# Finding a wanted minimum direct gap among crystals that contain gallium

The aim is to find which of 10 crystals that contain gallium has a minimum direct gap of 3.03 eV, within 0.10 eV. The minimum direct gap is calculated with LDA in Quantum ESPRESSO, one candidate at a time.

For all candidates, the mean atomic mass is available in advance, as shown below.

```
candidate   structure  mean atomic mass (u)
Ga4Sb2AsP         I-4                  78.5
GaBAsN          P-6m2                  42.4
AlGa4InN6          Cm                  42.1
GaIn4P5            Cm                  68.4
Ga3SbAsP         Imm2                  72.8
Al2GaN3        Cmc2_1                  27.6
Al2GaInO6       P-3m1                  33.5
Al3GaIn2N6       P3m1                  38.7
RbGaF4          I-4m2                  38.5
GaB2AsN2           Cm                  32.4
```

Among crystals that contain gallium, a higher mean atomic mass has mostly gone with a smaller minimum direct gap in earlier results, and the search makes use of this.

The first calculation is made for Al2GaN3 and yields 3.59 eV. Since the result is above the target, a crystal with a higher mean atomic mass is chosen next. This is Al2GaInO6, whose mean atomic mass is 33.5 u, and its result is 2.98 eV. This crystal meets the target of 3.03 eV within the tolerance, and the search ends after two runs.